This memo describes a search for the pressure at which Ta2C (CdI2 type) has a density of 15.716 g/cm³, within 0.020 g/cm³. Each run is a calculation with LDA in ABINIT. Only the settings 0, 3, 6 and 9 GPa can be used for the calculations.

At 9 GPa, the first calculation gives 16.037 g/cm³. With the result too high, the choice of the next setting follows from the fact that pressure raises the density. Running 3 GPa gives 15.727 g/cm³. That is within the accepted range of the target, so the search finishes here.